Exercise: which of 10 crystals of space group Pm that contain oxygen has a minimum optical phonon frequency of 21.72 cm⁻¹, within 4.00 cm⁻¹? The minimum optical phonon frequency is calculated with MACE-MPA-0 in MACE, one candidate at a time. Earlier calculations give the bulk modulus of each candidate. They are listed below.

| candidate | bulk modulus (GPa) |
|---|---|
| HfSi2SnO8 | 223 |
| NaLiHf4Bi2O12 | 138 |
| TiSi2SnO8 | 223 |
| LuYSc2O6 | 147 |
| Ti2SnPb3O9 | 74 |
| ZrSi2SnO8 | 215 |
| ZrNb2Pb3O9 | 102 |
| Mg3Hg5O8 | 86 |
| La3TiO6 | 110 |
| Mg2Al2GaInO8 | 163 |

What do earlier results tell us? For crystals of space group Pm that contain oxygen, the minimum optical phonon frequency is mostly higher when the bulk modulus is higher. We pick candidates with this in mind.

The search begins with HfSi2SnO8, which gives 109.11 cm⁻¹.

We are too high. A crystal with a lower bulk modulus should help. ZrNb2Pb3O9 has 102 GPa and gives 23.84 cm⁻¹.

The search ends here, since this crystal is the one we looked for.